The aim here is to find the pressure at which the linear thermal expansion coefficient at 300 K of ScB2 (P6/mmm) reaches 4.05 ×10⁻⁶/K, to within 0.10 ×10⁻⁶/K. This was done with calculations using PBEsol in VASP. Only a fixed set of settings was available for the calculations, namely 0, 5, 10, 15 and 20 GPa, so the answer has to be one of these.

A first run was made at 0 GPa, and the result is 5.65 ×10⁻⁶/K.
The first run used the setting at one end of the available range, and the value it gave was too high. This meant that only the settings on one side of it were left to try, so the next run used 10 GPa, which gave 4.51 ×10⁻⁶/K.
A straight line through the last two runs reaches the target at about 14.0 GPa. The nearest available setting is 15 GPa, which gives 4.10 ×10⁻⁶/K.
This is within the tolerance, so the search ended here.